This section seeks the biaxial strain in the (10-10) plane at which NbN (WC type) attains a density of 8.20 g/cm³, to within 0.01 g/cm³, using PBE as implemented in CP2K 2026.2. Calculations are available only at -2.4, -1.6, -0.8 and 0 %, so the answer can be given only in terms of these settings.

A first calculation at 0 % gives a value of 8.02 g/cm³. The present value is too low. Given that stretching a crystal usually lowers its density, the appropriate step is towards -0.8 %, and the run at that setting returned 8.11 g/cm³. A linear estimate based on the last two runs puts the target near -1.60 %. Since the closest setting available is -1.6 %, the run is made there, with a result of 8.20 g/cm³. No further calculation is required, as this result already lies within the tolerance.